At what pressure does the density of Ge6Te2Se3S (C2/m) come to 5.857 g/cm³, within 0.020 g/cm³? To answer this, we carried out r2SCAN calculations with VASP. Runs could be performed only at 0, 1.5, 3 and 4.5 GPa.

At 0 GPa, the first calculation yields 5.686 g/cm³. At this point the value is too low. It is known that pressure raises the density. Following this, we chose 1.5 GPa, which gives 5.854 g/cm³. This value is close enough to the target of 5.857 g/cm³, and no further runs are needed.